The question is which of 14 crystals of space group Cm has a band gap of 1.152 eV, within 0.060 eV. The band gap is calculated for one candidate at a time with PBE in FLEUR. Before these calculations, all structures were relaxed with PBEsol. Already known for all candidates is the mean atomic mass. It appears in the table.

| candidate | mean atomic mass (u) |
|---|---|
| Sc4AlInN6 | 33.8 |
| In2CdSnSb4 | 118.5 |
| Al3InAs3P | 56.4 |
| ZnSiO3 | 28.3 |
| LuGa3O6 | 48.0 |
| ScAlGa2In2N6 | 43.8 |
| HfCu | 121.0 |
| ZrHfTi2Si8 | 49.2 |
| KLiAg6Se4 | 84.1 |
| Ge4TeSeS2 | 70.2 |
| Al2Ga3P5 | 41.8 |
| VW3Si6Ge2 | 76.4 |
| InSbTe3 | 123.9 |
| TaNb3Sb2As2 | 106.6 |

This search draws on earlier results for crystals of space group Cm. In those, the band gap was mostly smaller when the mean atomic mass was higher. The next candidate is chosen accordingly. First, InSbTe3 is calculated. It gives 0.232 eV. The value is too low. The search moves to a lower mean atomic mass. For VW3Si6Ge2, with 76.4 u, the result is 0.000 eV. The step to VW3Si6Ge2 went the wrong way. The rule of thumb does not always hold. The mean atomic mass is one factor among others. A result that is too low calls for a lower mean atomic mass. The candidate ZnSiO3 has 28.3 u. It yields 1.126 eV. This result meets the target of 1.152 eV. The search ends with this crystal.